# Target density search in crystals of space group P3m1

Sought here is a crystal among 12 crystals of space group P3m1 with a density of 3.21 g/cm³, within 0.40 g/cm³. Values come from MS2 in VASP, one candidate at a time. The table below lists the mean atomic mass of each candidate, which is already known.

| candidate | mean atomic mass (u) |
|---|---|
| TiNbWC3 | 60.11 |
| LaYO3 | 55.16 |
| SiSn3O8 | 42.68 |
| HfNbWC3 | 81.88 |
| HfTaVN3 | 75.40 |
| ScAl2N3 | 23.49 |
| Ge5Pb3 | 123.09 |
| Ca2AsCl | 47.63 |
| ZrNbWC3 | 67.33 |
| ScInN2 | 46.95 |
| Ge5Sn2C | 76.57 |
| GaAlP2 | 39.66 |

Among crystals of space group P3m1, earlier results show that a higher mean atomic mass mostly goes with a higher density, and the choice follows this.

1. A first calculation, for ScInN2, returns 5.18 g/cm³.
2. Since the result exceeds the target, GaAlP2 follows, with a lower mean atomic mass of 39.66 u, and yields 3.25 g/cm³.

After two runs, GaAlP2 gives 3.25 g/cm³, which meets the target of 3.21 g/cm³.